Screening crystals of space group Pca2_1 for a set value of lattice parameter c

This search runs through 8 crystals of space group Pca2_1 to find a lattice parameter c of 6.2549 Å, allowing 0.0500 Å. Calculations with r2SCAN in VASP are done for one crystal at a time.

Listed below is the mean atomic mass, already available, for each candidate.

```
candidate  mean atomic mass (u)
AlBN2                        16
PdSnS                        86
HfSe2                       112
PdPtS4                       72
PdPtSe4                     103
ZrO2                         41
ZrSe2                        83
ZrS2                         52
```

Previous results for crystals of space group Pca2_1 relate the two properties. Those with a higher mean atomic mass mostly have a larger lattice parameter c, and this directs the choice.

1. The first candidate is ZrS2. Its lattice parameter c comes out as 6.1772 Å.
2. This is too low, so a crystal with a higher mean atomic mass is next: PdPtS4, with 72 u. It gives 5.9552 Å.
3. Contrary to the expected tendency, PdPtS4 lies further from the target than before. The mean atomic mass alone does not decide the outcome, and the search goes on. To raise the value, a candidate with a higher mean atomic mass is taken: PdSnS, at 86 u. The result is 6.1534 Å.
4. The value lies below the target. Next comes PdPtSe4, which has a higher mean atomic mass, namely 103 u, and gives 6.2220 Å.

The target is reached with PdPtSe4, at 6.2220 Å, after four runs.